### Which of the crystals of four elements has the wanted minimum direct gap

The target is a minimum direct gap of 0.50 eV, within 0.10 eV. There are 9 crystals of four elements to choose from. Each is calculated in turn with PBEsol+SOC in GPAW. The crystal structures were relaxed beforehand with another method, r2SCAN. For each candidate, the known mean atomic mass is shown in the table.

```json
[
  {"candidate": "YScGa2N4", "structure": "I-4", "mean atomic mass (u)": 41.2},
  {"candidate": "KAs4IO6", "structure": "P6/mmm", "mean atomic mass (u)": 46.8},
  {"candidate": "NaAuH2S2", "structure": "Pm", "mean atomic mass (u)": 47.7},
  {"candidate": "ScAl2GaO6", "structure": "P-3m1", "mean atomic mass (u)": 26.5},
  {"candidate": "AlAgSiS4", "structure": "I-4", "mean atomic mass (u)": 41.6},
  {"candidate": "AlIn2AsP2", "structure": "P3m1", "mean atomic mass (u)": 65.6},
  {"candidate": "LiAuH2S2", "structure": "Pm", "mean atomic mass (u)": 45.0},
  {"candidate": "Ga2BSbAs2", "structure": "P3m1", "mean atomic mass (u)": 70.3},
  {"candidate": "KAs4BrO6", "structure": "P6/mmm", "mean atomic mass (u)": 42.9}
]
```

Among crystals of four elements, a higher mean atomic mass mostly goes with a smaller minimum direct gap. This follows from earlier results and guides the search.

1. KAs4BrO6 is the first candidate. It gives 3.13 eV.
2. The value exceeds the target. Ga2BSbAs2, whose mean atomic mass is higher at 70.3 u, is calculated next. It gives 0.58 eV.

This is the crystal we were looking for. No more candidates are needed.